The target is a density of 6.54 g/cm³ for ZnHgSeS (Pmm2), within 0.01 g/cm³. The setting to vary is the biaxial strain in the (001) plane. Each run uses r2SCAN in GPAW 26.7.0. The search is limited to the settings -3, -1.5, 0, +1.5 and +3 %.

First run: at +3 %, the value is 6.35 g/cm³.
The value so far is too low. We know that stretching a crystal usually lowers its density. The next setting is therefore 0 %. It gives 6.47 g/cm³.
From the last two runs, a straight line gives about -1.8 %. We take -1.5 %, the nearest setting. It returns 6.54 g/cm³.
The run at -1.5 % gives 6.54 g/cm³, which meets the target. In total, three runs were made.

The next table gives each run from this solution in sequence.

| strain (%) | density (g/cm³) |
|---|---|
| 3 | 6.35 |
| 0 | 6.47 |
| -1.5 | 6.54 |